### Search over pressure for the effective hole mass of MgGeO3 (C2/c)

At which pressure does the effective hole mass of MgGeO3 (C2/c) reach 2.12 mₑ, within 0.01 mₑ? Calculations with PBE in GPAW 26.7.0 answer this. The available settings are limited to 0, 1.5, 3, 4.5 and 6 GPa.

At 6 GPa, the first result is 2.00 mₑ. The starting setting lay at the limit of the range, and its value was below the target. All remaining candidates lay on one side of it. 3 GPa was tried next and gave 2.08 mₑ. By a straight line through the two latest values, the target lies at about 1.5 GPa. At 1.5 GPa, the nearest setting, the result is 2.12 mₑ. This lies within the tolerance of the target, so the search ends.